One at a time, 9 single layers are examined with r2SCAN+D3(BJ) in GPAW to find a crystal whose ionisation energy comes to 8.4 eV, within 0.1 eV.

The following table gives the band gap for every candidate, taken from earlier calculations.

\begin{tabular}{lr}
\hline
candidate & band gap (eV) \\
\hline
Sb2S2O & 2.2 \\
GeS2 & 1.9 \\
Hf2TiSe6 & 0.4 \\
SnS2 & 2.0 \\
SiS2 & 2.1 \\
HfPtS4 & 1.1 \\
Sb6Te7Se2 & 0.9 \\
MgCd2Cl6 & 4.9 \\
Hf3Te2Se3S & 0.3 \\
\hline
\end{tabular}

In single layers, as earlier calculations show, a larger band gap mostly coincides with a higher ionisation energy. The search takes this tendency as its guide.

The first calculation, for HfPtS4, yields 6.4 eV.

With the value below the target, MgCd2Cl6 is chosen for its larger band gap of 4.9 eV. Its result is 8.4 eV.

This crystal fulfils the requirement, and no further candidates need to be examined.